Li2ZnCdP2 (R3m): adjusting strain along [1-100] under uniaxial stress to reach a chosen mean nearest-neighbour distance

We look for the strain along [1-100] under uniaxial stress that gives Li2ZnCdP2 (R3m) a mean nearest-neighbour distance of 2.5140 Å, to within 0.0010 Å, using PBE in VASP. We can run the calculations only at -4.5, -3, -1.5 and 0 %.

At 0 % the calculation returns 2.5187 Å. The current value is too high. Because stretching a crystal usually moves its atoms apart, the search continues with -1.5 % and gets 2.5134 Å. This is within the tolerance, so the search stops here. We interpolate between runs and find that exactly 2.5140 Å corresponds to about -1.33 %.